**Screening of crystals of space group P4mm for a target shear modulus**

A shear modulus of 69.54 GPa, within 5.00 GPa, is sought among 13 crystals of space group P4mm. For this purpose, the candidates are calculated individually with UPET 0.3.1 at the PET-OMat-S level. Values of volume per atom from earlier calculations are given below for all candidates.

\begin{tabular}{lr}
\hline
candidate & volume per atom (Å³) \\
\hline
SrCaAl7Ge & 21.6 \\
Ti2CuRh & 14.7 \\
SrHfSb2Te2 & 29.1 \\
Sr2SnSbP2 & 29.3 \\
CrInCoCu & 14.6 \\
TaWMo2N2 & 12.3 \\
ScTiN2 & 10.5 \\
CrInCuRu & 15.4 \\
MnFe2Co & 11.4 \\
KIn2AsC & 27.2 \\
MnCoNi3Pd3 & 12.9 \\
Hf2Si2PI & 19.5 \\
CoPtSi2 & 13.1 \\
\hline
\end{tabular}

For crystals of space group P4mm, a larger volume per atom has been found in earlier results to go mostly with a lower shear modulus, and the selection was guided accordingly.

1. The calculation for Ti2CuRh, chosen as the first candidate, gives 56.71 GPa.
2. This result is too low, so a crystal with a smaller volume per atom is taken next: MnCoNi3Pd3, with a volume per atom of 12.9 Å³. It gives 72.78 GPa.

This is within the tolerance of the target, 69.54 GPa, and this crystal is therefore identified as the one sought. The search ended after two runs.